We searched for the biaxial strain in the (001) plane that gave La2TiO5 (Pnma) a strain normal to the plane of 2.6 %, within 0.2 %. The calculations used PET-MAD-S 1.6 in UPET. The available settings were -2, -1, +1 and +2 %. No others could be used.

First we tried +2 %. That gave -2.3 %. We had a value that was too low. The physics was clear: a crystal that is stretched in a plane usually gets thinner across it. So -1 % came next. Its result was 1.3 %. The linear estimate from the last two runs was about -2.1 %. The nearest setting we could use was -2 %. There the value was 2.7 %. This lay within the tolerance of the target, so we stopped.

The table below lists all runs in the order they were made.

```
strain (%)  normal strain (%)
2                        -2.3
-1                        1.3
-2                        2.7
```